At what thickness of a film with (11-20) faces does the surface energy of Cu3Au (R-3m) reach 1.485 J/m², to within 0.004 J/m²? We answer this with calculations using PBEsol in Quantum ESPRESSO 7.5. The runs are restricted to 4, 5.4, 6.7 and 8.1 Å, and no other settings can be used.

We start at 6.7 Å, which gives 1.453 J/m². Since the value is too low and one run cannot indicate the direction, we try 4 Å next. This gives 1.531 J/m². The target lies between the results at 4 Å and 6.7 Å, so the next run is at 5.4 Å, between the two. It gives 1.486 J/m². This result is close enough to the target, so no further runs are needed.